Calculations with SevenNet-l3i5 in SevenNet were used to establish the biaxial strain in the (001) plane at which Ba2NbInO6 (P4/mmm) attained a mean nearest-neighbour distance of 2.2243 Å, with a tolerance of 0.0010 Å. The grid of settings comprised 0, +1, +2 and +3 % only.

At 0 %, the initial calculation yielded 2.2151 Å. The run so far had given a value that was too low. The next setting, +2 %, was taken on the side indicated because stretching a crystal usually moves its atoms apart. It yielded 2.2336 Å. The straight line through the previous two runs crossed the target at about +1.0 %. At +1 %, the setting nearest to this, the value was 2.2242 Å. This was within the tolerance, and the search ended.